At what share of Fe replaced by W does Fe4Ni (Fmmm) have a density of 14.296 g/cm³, within 0.500 g/cm³? This is determined by calculation, using PBEsol in VASP 6.6.1. Runs are limited to 0, 12.5, 50, 87.5 and 100 %, and no intermediate settings are available.

The first run, at 0 %, gives 8.647 g/cm³. The initial run was made at a limit of the range, and its value is below the target. With only one side left to explore, the next run is 12.5 %. The result is 10.188 g/cm³. A straight line through the last two runs reaches the target at about 46 %. The nearest available setting is 50 %, which gives 14.528 g/cm³. The result is within tolerance of the target of 14.296 g/cm³, and the search closes here.